Question: at which pressure does the basal-plane lattice thermal conductivity at 300 K of MgCdSeS (P3m1) reach 3 W/(m K), within 1 W/(m K)? Calculations with PET-OMAD-S in UPET are used to find out. Runs can be done only at 0, 1.5, 3 and 6 GPa.

At 1.5 GPa the result is 7 W/(m K). Too high so far, and one run does not show which way to go. A second run at 0 GPa gives 8 W/(m K).

Drawing a straight line through the two latest results points to roughly 7.5 GPa. At 6 GPa, the nearest setting, the value is 2 W/(m K). This meets the target of 3 W/(m K). Search ends.